This search goes through 12 crystals that contain nitrogen, one at a time, until one shows a transverse speed of sound of 4.23 km/s within 0.10 km/s. Method: PET-MAD-S 1.6 in UPET 0.3.1.

Each candidate and its volume per atom, computed earlier:

| candidate | structure | volume per atom (Å³) |
|---|---|---|
| AlGa3Sb2N2 | Cm | 18.347 |
| ZrHf4CN4 | R3m | 11.922 |
| YGaIn4N6 | Cm | 15.227 |
| WMoP3N | Cm | 13.465 |
| YSc4N5 | C2/m | 11.969 |
| AlB5P5N | P31m | 11.781 |
| TiMoN2 | R3m | 11.825 |
| VN | rock salt | 8.648 |
| Ga2In2SbN3 | Pm | 16.431 |
| Sc5InN6 | Cmmm | 11.515 |
| AlGaAsN | Pmm2 | 16.053 |
| YScInN3 | C2/m | 12.887 |

In crystals that contain nitrogen, volume per atom is a useful guide, since earlier results mostly pair a larger volume per atom with a lower transverse speed of sound. First candidate: AlGa3Sb2N2, with a transverse speed of sound of 2.61 km/s. To raise the result, the next crystal has a smaller volume per atom: YGaIn4N6, at 15.227 Å³. Its calculation gives 2.89 km/s. That is below the target, so the next candidate should have a smaller volume per atom: YScInN3, whose volume per atom is 12.887 Å³. It gives 4.24 km/s. This is the crystal sought, and the search ends.